Dependence of the mean nearest-neighbour distance of MgSc2Ga2 (P4/mbm) on biaxial strain in the (001) plane

We sought the biaxial strain in the (001) plane at which the mean nearest-neighbour distance of MgSc2Ga2 (P4/mbm) reaches 2.7027 Å within 0.0007 Å, using PBEsol calculations in VASP 6.6.1. Calculations are available only at the following settings: 0, +0.5, +1 and +1.5 %.

The first setting, +1 %, gives a value of 2.6979 Å. It is known that stretching a crystal usually moves its atoms apart. As the value so far was too low, the search moved to +1.5 %, where the result was 2.7028 Å. This lies within the tolerance of the target value, and the search therefore stops here.